# A crystal with the wanted density among crystals of space group P4/mmm that contain sulfur

Here is how I searched 15 crystals of space group P4/mmm that contain sulfur for a density of 7.68 g/cm³, within 0.10 g/cm³. The runs used PBE in GPAW, one candidate at a time.

For guidance I used the mean atomic mass, which is known for all of them:

```
candidate  mean atomic mass (u)
GePbSeS                   97.72
Zn4P2S                    50.79
Cd2SeS                    83.96
Hf2H4SeS                  59.01
Ti2SnPbS6                 61.40
Zn4As2S                   63.35
BaPbSO2                   81.72
Zn4Bi2S                  101.65
K4SeS                     44.57
SrCaS2                    47.95
Ba2ZrHfS6                 73.67
CaZrSO2                   39.07
Zn4Sb2S                   76.73
Pb2SeS                   131.36
MoS2O9                    25.34
```

Earlier results help here. For crystals of space group P4/mmm that contain sulfur, those with a higher mean atomic mass mostly show a higher density. So the mean atomic mass guides the search. First up was CaZrSO2. The result was 3.70 g/cm³. The value was too low, so the next candidate needed a higher mean atomic mass. Zn4Bi2S has 101.65 u. Its result was 6.68 g/cm³. From the last two results, a linear estimate suggests a mean atomic mass of about 122.65 u. So I ran Pb2SeS, whose mean atomic mass of 131.36 u is closest. That gave 7.65 g/cm³. That matches 7.68 g/cm³ within the tolerance. This is the one. It took three runs.